Which of 12 crystals that contain palladium has a density of states near the Fermi level of 0.316 states/eV per atom, within 0.010 states/eV per atom? The density of states near the Fermi level is calculated with HSE06 in VASP, one candidate at a time.

For each candidate, the table lists the volume per atom obtained in earlier calculations.

```
candidate              volume per atom (Å³)
PdTe (zinc blende)                     26.5
AlPd3 (Cu3Au type)                     14.5
PdTe (NiAs type)                       21.3
CuPd (CsCl type)                       13.5
PdTe (rock salt)                       21.2
HfPd3 (Cu3Au type)                     15.7
Pd2Si (antifluorite)                   15.2
AuPd (CsCl type)                       16.3
PdPtSi (half-Heusler)                  15.2
Pd3Sn (Fm-3m)                          16.1
Li2AlPd (F-43m)                        14.0
FePd3 (Cu3Au type)                     14.5
```

Among crystals that contain palladium, earlier results show a common trend: the larger the volume per atom, the higher the density of states near the Fermi level, in most cases. This trend directs the search.

The first candidate is PdTe (zinc blende). Its density of states near the Fermi level comes out as 0.649 states/eV per atom.

This is too high, so a crystal with a smaller volume per atom is taken next: AuPd, with 16.3 Å³. It gives 0.368 states/eV per atom.

A candidate with a smaller volume per atom should bring the value down. The next one is AlPd3, whose volume per atom is 14.5 Å³, and it gives 0.444 states/eV per atom.

The rule of thumb fails for AlPd3, whose result moved away from the target. The volume per atom is a guide, not a complete description, and further candidates are needed. A candidate with a smaller volume per atom should bring the value down. The next one is CuPd, whose volume per atom is 13.5 Å³, and it gives 0.195 states/eV per atom.

The last two points, taken on a straight line, give about 14.0 Å³ as the volume per atom for the target. The nearest remaining crystal is Li2AlPd, at 14.0 Å³, and it yields 0.308 states/eV per atom.

With a result this close to 0.316 states/eV per atom, this crystal is the one looked for, and the search is complete.